Here I looked for the biaxial strain in the (0001) plane that gives GaAsO4 (P3_121) a band gap of 3.055 eV, allowing a deviation of 0.004 eV. All runs used PBE in VASP. Keep in mind that we can only run the calculations at -2, -1, 0, +1 and +2 %, so the answer has to be one of those settings.

At +1 %, the starting point, the result is 3.025 eV. That lies below the target, and from one run there is no way to know the right direction. So I checked 0 %, and it gives 3.056 eV. This result is within the tolerance, which ends the search.